This entry searches 16 crystals that contain cadmium for a volume per atom of 26.52 Å³, allowing a deviation of 0.40 Å³. Each candidate is calculated separately with WC in GPAW.

The mean atomic mass is already known for each candidate and is listed below:

| candidate | mean atomic mass (u) |
|---|---|
| Cd2AsCl (R3m) | 84 |
| CdSnS2 (R-3m) | 74 |
| MgCdSeS (P3m1) | 62 |
| CdCl2 (rutile) | 61 |
| MgCdS2 (P3m1) | 50 |
| CdSiAs2 (I-42d) | 73 |
| Cd2TeS (Pmn2_1) | 96 |
| MgCdS2 (R-3m) | 50 |
| CdSnSb2 (I-42d) | 119 |
| Mg2Cd2SeS3 (Amm2) | 56 |
| Mg2ZnCdSeS3 (Amm2) | 50 |
| Cd3HgSe2S2 (P3m1) | 95 |
| ZnCdSeS (P3m1) | 72 |
| ZnGa4CdO8 (F-43m) | 42 |
| ZnCdHgSe3 (Imm2) | 103 |
| CdCuAgSiSe4 (I-4) | 78 |

Earlier results for crystals that contain cadmium show that those with a higher mean atomic mass mostly have a larger volume per atom. This guides the choice of candidates.

1. For Mg2Cd2SeS3, the first candidate, the calculation yields 24.41 Å³.
2. Since the value is too low, MgCdSeS is calculated next, its mean atomic mass (62 u) being higher. The result is 25.35 Å³.
3. Drawing a straight line through the last two points, one expects the target at a mean atomic mass of roughly 69 u. ZnCdSeS, with 72 u, lies nearest to this and yields 23.49 Å³.
4. The result for ZnCdSeS moved away from the target, contrary to the rule of thumb. The mean atomic mass is therefore not the only factor, and the search continues. Being too low, this result points to a crystal with a higher mean atomic mass. The choice falls on CdCuAgSiSe4 (78 u), which yields 23.45 Å³.
5. Against the expected tendency, CdCuAgSiSe4 lies further from the target. Evidently the mean atomic mass does not determine the result alone. The search proceeds. A higher mean atomic mass is called for, as the last value was too low. For Cd3HgSe2S2, with a mean atomic mass of 95 u, the calculation gives 26.59 Å³.

This value agrees with the target of 26.52 Å³ within the tolerance, so this crystal is the one sought.